### Adjusting pressure to reach a target density in Mg3Zn4CdO8 (Pm)

This search looks for the pressure that brings the density of Mg3Zn4CdO8 (Pm) to 4.87 g/cm³ within 0.02 g/cm³. All runs use PBE in VASP. Runs are possible only at the following settings: 0, 3, 6 and 12 GPa.

The search begins at 0 GPa, which gives 4.66 g/cm³.

Our value at this stage is too low, and pressure raises the density. The next setting is therefore 3 GPa, with a result of 4.77 g/cm³.

Next, 6 GPa is chosen as the setting nearest to 5.7 GPa, where a straight line through the last two runs meets the target. It gives 4.88 g/cm³.

With this result inside the tolerance, no further runs are needed.